## Search over pressure for a chosen minimum direct gap of AlInO3 (R3c)

At which pressure does the minimum direct gap of AlInO3 (R3c) reach 2.55 eV, within 0.01 eV? I answer this with PBE calculations in VASP. The workflow only runs at a fixed set of settings, so I can choose among 0, 5, 10 and 15 GPa and no other values.

I start at 0 GPa, which gives 2.28 eV. Because the first run, at the end of the range, gave a value that was too low, I could only move in one direction. I chose 10 GPa and obtained 2.48 eV. The straight line through the last two results crosses the target at about 13.5 GPa. At the nearest setting, 15 GPa, I get 2.55 eV. The search is complete after three runs, as the result falls within the tolerance.